## Finding the pressure that gives KBr (rock salt) a target band gap

For KBr (rock salt), the pressure is sought at which the band gap comes to 5.603 eV (within 0.020 eV). Calculations with HSE06 in PySCF 2.15.1 were used for this. Prior to these calculations, the geometries were relaxed using another method, r2SCAN. The available settings are limited to 0, 1, 2 and 4 GPa.

A first calculation was made at 2 GPa, giving 5.735 eV. As the result is too high and the direction is not yet clear from one point, 0 GPa was tried as well. This gives 5.456 eV. A straight line through the last two runs reaches the target at about 1.1 GPa. The nearest available setting is 1 GPa, which gives 5.606 eV. The result is close enough to the target of 5.603 eV, and three runs were needed in total.